Which biaxial strain in the (001) plane brings the in-plane stress of ScCu2 (I4/mmm) to a set value?

You vary the biaxial strain in the (001) plane for ScCu2 (I4/mmm) until its in-plane stress comes to -1.190 GPa within 0.200 GPa. The calculations run in VASP with PBE+rVV10L. For this task, you pick your runs from -1.6, -0.8, +0.8 and +1.6 % and from nothing else.

The search begins at +1.6 %, which gives 2.344 GPa. The current value is too high. From physics we know that more stretching needs more tensile stress, so +0.8 % is the sensible next choice. It yields 1.183 GPa. A linear estimate from the last two runs points to about -0.84 %. You take the closest setting, -0.8 %, and get -1.229 GPa. That meets the target within the tolerance. The search ends here, after three runs.